The share of Ti replaced by Cr is to be found at which TiN (rock salt) has a net spin moment per atom of 1.53 μB, within 0.06 μB. Calculations are done with HSE06 in the unnamed plane-wave code. The available settings are limited to 25, 50, 75 and 100 %.

The first run is made at 75 %. Result: 1.05 μB. This lies below the target. For a second point, the run at 25 % gives 0.33 μB. The direction was wrong. A run on the other side, at 100 %, gives 1.50 μB. The target of 1.53 μB is met within the tolerance. The search is complete after three runs.